This section determines the share of In replaced by Al for which InN (wurtzite) has a volume per atom of 11.6 Å³, with a tolerance of 0.2 Å³. The calculations were done with GPAW at the PBEsol level. Runs are limited to 0, 25, 50, 75 and 100 %.

Run 1 at 25 % gives 14.1 Å³. The value lies above the target. To fix the direction, a further run at 75 % is made. It gives 11.7 Å³. This meets the target of 11.6 Å³ within the tolerance, and the search stops here.